Target: an in-plane stress of 4.9 GPa for ZrTiMn2O6 (R3), with a tolerance of 0.5 GPa. We vary the biaxial strain in the (0001) plane and calculate each case with LDA in VASP. The settings we can actually compute are -1.5, -0.75, +0.75 and +1.5 %, and no others.

At -1.5 % the result is -5.1 GPa. We are too low at the moment. We know that more stretching needs more tensile stress. That points to +0.75 %, which gives 2.5 GPa. The linear estimate from the last two runs is about +1.46 %. The nearest setting we can use is +1.5 %: 5.0 GPa. 5.0 GPa at +1.5 % is close enough to 4.9 GPa, reached after three runs.